The question here is at which strain along [001] under uniaxial stress the mean nearest-neighbour distance of TiPd (Pmma) reaches 2.7452 Å, within 0.0006 Å. Calculations with MACE-MPA-0 in MACE 0.3.16 are used to answer it. Only the settings -1, -0.5, 0, +0.5 and +1 % were available for the runs.

At -0.5 %, the first run yields 2.7422 Å. One run does not reveal in which direction a higher value lies, so a second run is made at 0 %. The result is 2.7389 Å. Linear estimation from the last two runs gives about -0.95 %. Of the available settings, -1 % lies nearest, and it yields 2.7455 Å. This is within the tolerance, so the search ends here.